**Determination of the biaxial strain in the (0001) plane at which Rh3Pb2S2 (R-3m) attains a prescribed density**

It is asked at which biaxial strain in the (0001) plane the density of Rh3Pb2S2 (R-3m) reaches 9.20 g/cm³, within 0.02 g/cm³. The question is answered by calculations with optB88-vdW in SIESTA 5.4.2. The settings open to calculation are restricted to -1.6, -0.8, 0, +0.8 and +1.6 %.

A value of 9.37 g/cm³ results from the first run, at 0 %. The value obtained so far is too high. Since stretching a crystal usually lowers its density, the next run is made at +1.6 %, which gives 9.20 g/cm³. This value lies within the tolerance of the target, so the search is concluded after two runs.